### Locating the strain along [100] under uniaxial stress at which ZrHfO4 (Cmmm) attains a target minimum direct gap

This search seeks the strain along [100] under uniaxial stress for which ZrHfO4 (Cmmm) has a minimum direct gap of 3.421 eV, with a tolerance of 0.008 eV. Each run is a WC calculation performed in SIESTA. Within this study, a crystal can be evaluated at 0, +1, +2 and +3 % only.

The search begins at 0 %, where the result is 3.526 eV.

The initial calculation was made at an extreme setting and produced a value above the target. This leaves only settings on one side, and the search proceeds to +2 %, for which the result is 3.420 eV. This value satisfies the tolerance, and the search therefore ends.